### Screening crystals of two elements to match a target elastic constant C11

In this example we had 12 crystals of two elements and wanted to find one with an elastic constant C11 of 296.03 GPa, within 10.00 GPa. We calculated the elastic constant C11 with r2SCAN in VASP, one candidate at a time.

Earlier calculations had given us the volume per atom for each candidate. The table below lists them.

| candidate | structure | volume per atom (Å³) |
|---|---|---|
| InP | rock salt | 20.731 |
| ZrB2 | P6/mmm | 10.289 |
| Ta3Sb | Pm-3n | 18.351 |
| TiS | I4_1md | 14.842 |
| ScNi | CsCl type | 15.652 |
| CaH2 | rutile | 15.726 |
| NiO | P4_2/mmc | 9.692 |
| Ni3Au | Cu3Au type | 12.295 |
| AlAs | Pa-3 | 21.143 |
| Ti3Hg | Cu3Au type | 17.528 |
| ThIr2 | cubic Laves | 18.911 |
| CoSi | P2_13 | 10.530 |

Our choice was guided by earlier results for crystals of two elements. In those, a larger volume per atom had mostly come with a lower elastic constant C11.

The search started with CoSi. The calculation gave 420.08 GPa.

The last value was too high, so we looked for a larger volume per atom. With 14.842 Å³, TiS fit, and it gave 298.96 GPa.

This was the crystal we had been looking for, so the search stopped here.